Task: pick out, from 14 crystals of space group I-4m2, one with a c-axis lattice thermal conductivity at 300 K of 18.3 W/(m K) (within 2.0 W/(m K)). The c-axis lattice thermal conductivity at 300 K comes from PET-MAD-S 1.6 runs in UPET, one crystal per run. Earlier calculations give the Debye temperature of each candidate. They are listed below.

| candidate | elastic Debye temperature (K) |
|---|---|
| Ga2InSb2As | 242.27 |
| Ga2InBi2As | 197.22 |
| MgZn2SeS2 | 323.69 |
| Zn3Be2SeS4 | 424.38 |
| Al2GaAs2P | 390.88 |
| Al2GaAs3 | 358.06 |
| Cd2HgSeS2 | 171.58 |
| GaIn2P3 | 329.14 |
| AlGa2N3 | 704.61 |
| GaIn2As2P | 275.57 |
| Cd3SeS2 | 192.57 |
| Al3Sb2As | 308.44 |
| GaB2P3 | 731.98 |
| Mg3SeS2 | 325.00 |

In crystals of space group I-4m2, Debye temperature and c-axis lattice thermal conductivity at 300 K mostly move together. Those with a higher Debye temperature tend to have a higher c-axis lattice thermal conductivity at 300 K. We choose with this in mind. Our first choice is GaIn2P3. The calculation gives 35.0 W/(m K). A lower Debye temperature should bring the value down. So we try Ga2InBi2As, at 197.22 K. The result is 3.5 W/(m K). A straight line through the last two results puts the target at a Debye temperature of about 259.20 K. Of the candidates left, GaIn2As2P comes nearest, at 275.57 K, and it gave 18.6 W/(m K). That is the crystal we wanted. It took three runs.